Finding the thickness of a film with (11-20) faces at which CdTe (wurtzite) attains a chosen minimum direct gap

The aim here is to find at which thickness of a film with (11-20) faces the minimum direct gap of CdTe (wurtzite) comes to 1.642 eV, within 0.020 eV. I answer this with PBEsol calculations in VASP 6.6.1. Calculations can be carried out only at the following settings: 6.9, 9.2, 11.5 and 13.8 Å.

The first run, at 6.9 Å, gave 1.842 eV.

Starting from an extreme setting gave a value that was too high. With every remaining setting on one side, 11.5 Å was tried next, and the result was 1.487 eV.

Since the results at 6.9 Å and 11.5 Å bracket the target, I chose 9.2 Å, which lies between them. It gave 1.655 eV.

This lies within the tolerance around the target of 1.642 eV, so I ended the search after three runs.